### Tuning the density of WMoN2 (P3m1) by biaxial strain in the (0001) plane

Target: a density of 12.845 g/cm³ for WMoN2 (P3m1), to within 0.020 g/cm³. Variable: biaxial strain in the (0001) plane. Calculations: PBE, Quantum ESPRESSO. Calculations are available only at -2.4, -1.6, -0.8 and 0 %.

At 0 %, the calculation yields 12.555 g/cm³.

The result is too low. The next setting, -0.8 %, was taken on the side indicated by the fact that stretching a crystal usually lowers its density. It gave 12.703 g/cm³.

The straight line through the previous two results meets the target at roughly -1.57 %, so the next run is at -1.6 %, the closest setting available. It gives 12.852 g/cm³.

The deviation from the target 12.845 g/cm³ is within the tolerance, so the search stops here.